# Screening of crystals of space group Fmmm that contain nitrogen for a set lattice parameter a

Which of 8 crystals of space group Fmmm that contain nitrogen has a lattice parameter a of 6.3882 Å, within 0.0500 Å? The lattice parameter a is calculated with PBE in VASP, one candidate at a time. For every candidate, the mean atomic mass is known in advance:

| candidate | mean atomic mass (u) |
|---|---|
| TiTaN2O | 54.6 |
| LaTaN2O | 72.8 |
| Sc2AlIn3N6 | 45.4 |
| TaAlN2O | 50.4 |
| Sc2GaInN4 | 41.3 |
| Sc3InN4 | 38.2 |
| TaSbN2O | 69.3 |
| YScIn2N4 | 52.4 |

In earlier results for crystals of space group Fmmm that contain nitrogen, crystals with a higher mean atomic mass mostly show a larger lattice parameter a, and the candidates are chosen accordingly.

First, LaTaN2O is calculated, giving 7.9453 Å. Sc2AlIn3N6 follows, as its mean atomic mass of 45.4 u is lower and the last result was too high. The result is 6.4659 Å. The last two results, joined by a straight line, suggest a mean atomic mass near 44.0 u. Next is Sc2GaInN4 (41.3 u), the closest remaining, with 6.4154 Å. This is within the tolerance of the target, so this crystal is the one sought.